# Finding the pressure that gives Zr3GaMo3Sn (R3) a chosen change in volume per atom

Which pressure gives Zr3GaMo3Sn (R3) a change in volume per atom of -6.38 %, within 0.20 %? To find out, we calculate the change in volume per atom with PBEsol in Quantum ESPRESSO 7.5 at several settings. The choice is restricted to 3, 6, 9 and 12 GPa, since these are the only settings at which a run can be made.

Our first calculation is made at 6 GPa. It gives -3.46 %.

The value is too high, but from one run we cannot tell the direction. So we try 9 GPa, which gives -4.99 %.

A linear estimate from the last two runs puts the target near 11.7 GPa. The nearest setting we can use is 12 GPa, and it gives -6.40 %.

The run at 12 GPa, with -6.40 %, meets the target, and we stop after three runs.